Which of 12 crystals of space group Fmm2 that contain tin has a mean nearest-neighbour distance of 2.5108 Å, within 0.0200 Å? We calculate the mean nearest-neighbour distance with PBE in the unnamed code, one candidate at a time.

Here is the mean atomic mass of each candidate, known before the search begins.

```
candidate     mean atomic mass (u)
Cs2SnI3Cl3                   96.84
Si3Ge4Sn                     61.69
Si4Ge3Sn                     56.12
Si4GeSn3                     67.64
Cs2SnI3Br3                  111.66
Rb2SnBr3Cl3                  70.63
Co2Ni2Si7Sn                  45.88
SiGe4Sn3                     84.34
Cs2SnI3Br2Cl                106.72
CuAg11Sn4                   107.81
MgCdSn2PbS5                  74.16
Cd2Sn2AsP3                   78.76
```

Earlier results tell us something helpful about crystals of space group Fmm2 that contain tin: those with a higher mean atomic mass mostly have a larger mean nearest-neighbour distance. We let this guide the search.

Starting with Co2Ni2Si7Sn, we get a mean nearest-neighbour distance of 2.3271 Å. We are below the target, so we go to Si3Ge4Sn, whose mean atomic mass of 61.69 u is higher. This gives 2.4360 Å. If the mean atomic mass and the result were linked by a straight line, the target would sit at about 72.55 u. We choose MgCdSn2PbS5, whose mean atomic mass of 74.16 u is closest, and get 2.6785 Å. From a linear estimate through the last two points, the target lay near a mean atomic mass of 65.54 u. The nearest candidate left was Si4GeSn3, with 67.64 u. Its result was 2.5090 Å. This lies within the tolerance, so the search ends with this crystal.